A product of resistivity and mean free path of 5.8 ×10⁻¹⁶ Ω m², within 0.3 ×10⁻¹⁶ Ω m², is the target for a search among 13 crystals of two elements. Each candidate is calculated in turn with PBE in VASP. The table below lists the volume per atom of each candidate, taken from earlier calculations.

| candidate | structure | volume per atom (Å³) |
|---|---|---|
| AgMo3 | Cmmm | 16.25 |
| Li3Ga2 | R-3m | 15.23 |
| TaAs2 | I4/mmm | 16.96 |
| Al3Ni | I4/mmm | 14.26 |
| YCu | CsCl type | 21.12 |
| NiAu | P4/mmm | 14.36 |
| In3W | Fm-3m | 21.70 |
| VW | P4/mmm | 14.84 |
| ZrV | CsCl type | 18.71 |
| Re2W | I4/mmm | 15.45 |
| Pt2Si | I4/mmm | 15.79 |
| NiPt | R-3m | 13.57 |
| Ru2Ge3 | P-3m1 | 16.09 |

Earlier results for crystals of two elements show that those with a larger volume per atom mostly have a larger product of resistivity and mean free path. For crystals of two elements, this is used to guide the choice.

Calculation of the first candidate, In3W, yields 10.9 ×10⁻¹⁶ Ω m². As the last value lies above the target, TaAs2, with a smaller volume per atom of 16.96 Å³, follows. It yields 7.6 ×10⁻¹⁶ Ω m². By linear estimate, the target corresponds to a volume per atom of about 14.37 Å³. The next candidate is therefore NiAu, whose volume per atom is 14.36 Å³. It gives 6.9 ×10⁻¹⁶ Ω m². A smaller volume per atom is sought because the last value is too high. The candidate NiPt (13.57 Å³) is taken and gives 5.7 ×10⁻¹⁶ Ω m². This crystal is therefore the one sought, and the search ends after four runs.